### Reaching a set density in CdHgTeSe (Pmm2) by changing the biaxial strain in the (001) plane

The question is at which biaxial strain in the (001) plane the density of CdHgTeSe (Pmm2) reaches 6.849 g/cm³, within 0.006 g/cm³. We answer it with revPBE+D3(BJ) calculations in CP2K. The settings we can actually compute are -3, -2, -1 and 0 %, and no others.

At 0 % the result is 6.813 g/cm³.

The current value is too low, and stretching a crystal usually lowers its density. So the next run uses -2 %. The result is 6.881 g/cm³.

Fit a straight line to the last two results and the target lands at roughly -1.1 %. At -1 %, the nearest setting, we get 6.845 g/cm³.

The result matches 6.849 g/cm³ within the tolerance, which ends the search after three runs.